## Finding the pressure that gives InP (wurtzite) a chosen band gap

At which pressure does the band gap of InP (wurtzite) reach 0.75 eV, within 0.01 eV? We answer this with PBEsol calculations in SIESTA 5.4.2. The calculations cover only the settings 0, 0.5, 1 and 1.5 GPa.

The first run, at 0 GPa, gives 0.62 eV. The search begins at one end of the available settings. The result lies below the target, which points the search inward. The run with 0.5 GPa follows and gives 0.67 eV. A linear estimate from the last two runs places the target near 1.30 GPa. We run at 1.5 GPa, the closest available setting, and obtain 0.76 eV. With this value inside the tolerance, the search stops. It takes three runs in all.